Which thickness of a film with (001) faces gives HfO2 (rutile) the ionisation energy we want?

For HfO2 (rutile), which thickness of a film with (001) faces gives an ionisation energy of 5.19 eV, within 0.04 eV? I find out by running PBE calculations in GPAW 26.7.0. Runs are available at 4.9, 8.1, 11.3 and 14.6 Å and at no other setting.

My first run, at 14.6 Å, gives 5.58 eV. Too high on the first run, at a setting that cannot be pushed further: so the remaining candidates all lie on one side. The next run uses 8.1 Å and gives 5.21 eV. This is within the tolerance of the target, so I stop here after two runs.